Matching a target volume per atom in Al5Ni2Cu2Ir (Cm) by varying the biaxial strain in the (001) plane

For Al5Ni2Cu2Ir (Cm), the aim is a volume per atom of 13.60 Å³ within 0.04 Å³. The biaxial strain in the (001) plane is varied, and each setting is calculated with PBE in VASP. We were able to run the calculations at -2, -1, 0, +1 and +2 %, and at no other settings.

The first run, at 0 %, gives 13.94 Å³. Because stretching a crystal usually gives it more volume, a result that is too high tells us which side of the range to try next. We therefore choose -1 % and obtain 13.76 Å³.

A straight line through the last two runs reaches the target at about -1.9 %. The nearest available setting is -2 %, which gives 13.58 Å³. The search is therefore complete after three runs.